**Finding the pressure that gives NaCl (rock salt) a target change in volume per atom**

This search asks at which pressure the change in volume per atom of NaCl (rock salt) reaches -12.008 %, within 0.600 %. PBE calculations in CP2K 2026.2 answer it. The data set contains runs at 2, 4, 6 and 8 GPa only.

The first run, at 8 GPa, gives -18.888 %. The search opens at the extreme setting, and the result falls short of the target. Settings on one side are all that is left, and the next run, at 6 GPa, yields -15.739 %. A straight line through the two latest runs hits the target at roughly 3.6 GPa. At 4 GPa, the nearest available setting, the result is -11.865 %. The result is close enough to the target, and no further run is needed.